**Finding among crystals that contain germanium a crystal with a target effective electron mass**

The target was an effective electron mass of 0.42 mₑ, with a tolerance of 0.03 mₑ, and the candidates were 17 crystals that contain germanium. Each run used PBE in CP2K and covered a single candidate. The calculations started from structures that had been relaxed with rev-vdW-DF2. From earlier calculations, the band gap was available for all candidates, as shown here.

| candidate | band gap (eV) |
|---|---|
| GeSnI2Br2 (R3m) | 1.796 |
| GeSnS2 (Pmc2_1) | 0.908 |
| ZnCdGe2O4 (Cm) | 1.073 |
| Y2Ge2O5 (P-3m1) | 0.592 |
| GeF2 (P2_12_12_1) | 4.101 |
| Ge2BiSbS5 (P3m1) | 0.487 |
| Sc2Ge2S5 (P-3m1) | 0.940 |
| Sc2Ge2O5 (P-3m1) | 0.986 |
| GeBi2Te4 (R-3m) | 0.495 |
| Ge8Se7S (Pm) | 0.683 |
| Sc2Ge2Se5 (P-3m1) | 0.769 |
| Ga2Ge2O5 (P-3m1) | 0.699 |
| Ge4TeSe2S (Cm) | 0.632 |
| ZnGeO2 (P4mm) | 1.569 |
| Ge3SnO4 (Pm) | 0.930 |
| Ge3SnSe4 (Pm) | 0.567 |
| MgGeO2 (P4/nmm) | 0.819 |

Earlier data on crystals that contain germanium showed a larger band gap mostly paired with a larger effective electron mass. The next candidate was chosen with this in mind.

Starting with Ge4TeSe2S, we found an effective electron mass of 0.23 mₑ.

The last value fell short of the target, so Sc2Ge2O5, with its larger band gap of 0.986 eV, was calculated next, giving 0.61 mₑ.

Drawing a straight line through the last two results, we estimated that the target lay at a band gap of about 0.809 eV. The closest remaining candidate was MgGeO2 (0.819 eV), which gave 0.43 mₑ.

This crystal fell within the tolerance, so the search was complete after three runs.